Adjusting the thickness of a film with (110) faces to set the ionisation energy of AlP (zinc blende)

This section describes a search: at which thickness of a film with (110) faces does the ionisation energy of AlP (zinc blende) come to 6.011 eV, within 0.004 eV? The calculations were done with r2SCAN+D3(BJ), using GPAW 26.7.0. Structural relaxation was done beforehand with PBEsol. The choice is limited to 3.9, 7.7, 11.6 and 15.5 Å. Runs at other settings are not possible.

The search begins at 11.6 Å, with a result of 6.019 eV. This is too high, and one run does not tell us which way to go, so a second run is made at 3.9 Å. It gives 6.304 eV.

The last step went the wrong way, so we try 15.5 Å, on the other side. It gives 6.010 eV. This meets the target of 6.011 eV within the tolerance, so no further runs are needed.